Screening crystals that contain zinc by their band gap

The task is to find, among 10 crystals that contain zinc, one with a band gap of 0.669 eV (within 0.100 eV). Candidates are calculated one by one using LDA in VASP. For reference, the table below gives the formation energy of the candidates, taken from earlier calculations.

| candidate | formation energy (eV/atom) |
|---|---|
| Li6Zn2Pt6GeSn (Fmm2) | −0.491 |
| Mg6ZnS7 (I-4m2) | −1.420 |
| ZnHgPd6 (P-6m2) | −0.197 |
| MgZn3Be2Se6 (P31m) | −0.791 |
| Cu2ZnSnSe4 (I-4) | −0.367 |
| ZnCd3Se4 (P-43m) | −0.560 |
| ZnCdSe2 (R3m) | −0.574 |
| CaZnSi2O6 (C2/c) | −3.003 |
| MgZnGe2O6 (R3) | −2.264 |
| Mg2ZnCdO4 (P3m1) | −2.199 |

In earlier results for crystals that contain zinc, the band gap was mostly smaller where the formation energy was higher. This helps decide which candidate to try.

For MgZn3Be2Se6, the first candidate, the calculation gives 2.071 eV. That is above the target. A crystal with a higher formation energy should help, so Cu2ZnSnSe4 (−0.367 eV/atom) is next, giving 0.000 eV. By a linear estimate, the target needs a formation energy of about −0.504 eV/atom. Among the remaining crystals, Li6Zn2Pt6GeSn is closest at −0.491 eV/atom. Its result is 0.000 eV. The last result sits below the target. Next comes ZnCdSe2, with its lower formation energy of −0.574 eV/atom, and it gives 0.605 eV. ZnCdSe2 meets the target with 0.605 eV, after four runs.